**Search among crystals that contain silicon for a given band gap**

Target: a band gap of 2.307 eV ± 0.100 eV. Candidates: 13 crystals that contain silicon. Method: TASK, GPAW, one candidate per run. Before these calculations, all structures were relaxed with PBE. Already available for all candidates is the mean atomic mass, tabulated below.

| candidate | structure | mean atomic mass (u) |
|---|---|---|
| Zr2TiSiO8 | Cmm2 | 32.20 |
| Si2Ge3Sn | Imm2 | 65.46 |
| Si3GeC4 | P3m1 | 25.62 |
| Si3SnC4 | P3m1 | 31.38 |
| SiC | P6_3mc | 20.05 |
| Ti4Ni3PtSi4 | P-43m | 56.25 |
| SnSiO4 | Cmmm | 35.13 |
| SrSc2Si2 | P4mm | 46.74 |
| Si14GePb | P-42m | 42.06 |
| Si3PbC4 | P3m1 | 42.44 |
| GeSiC2 | P3m1 | 31.18 |
| SrY2Si2 | P4mm | 64.32 |
| SiSn | C2/c | 73.40 |

For crystals that contain silicon, previous results show that the band gap is mostly smaller where the mean atomic mass is higher. The next candidate is chosen with this in mind. The search starts with SiC, which gives 2.950 eV. This is too high, so a crystal with a higher mean atomic mass is taken next: GeSiC2, with 31.18 u. It gives 2.371 eV. The result matches the target of 2.307 eV, so this crystal is the one looked for, found after two runs.